Let's find the pressure at which the density of HfSnSe4 (P-3m1) hits 7.77 g/cm³, within 0.07 g/cm³. We use VASP 6.6.1 with LDA for each run. The settings we can run are 0, 1.5, 3 and 6 GPa, and those are the only ones available to us.

First we try 0 GPa. The result is 7.03 g/cm³. The value so far is too low. We know that pressure raises the density, so the next setting should be on the side this points to. That is 3 GPa, and it gives 7.54 g/cm³. We moved in the right direction but fell short. The next run is further on, at 6 GPa, and gives 7.91 g/cm³. So the search ends without a setting that works. The results for 3 GPa and 6 GPa sit on either side of 7.77 g/cm³, and each is outside the tolerance. Of the two, 6 GPa comes closest, with 7.91 g/cm³. Drawing a straight line between them, we would reach the target at roughly 4.9 GPa.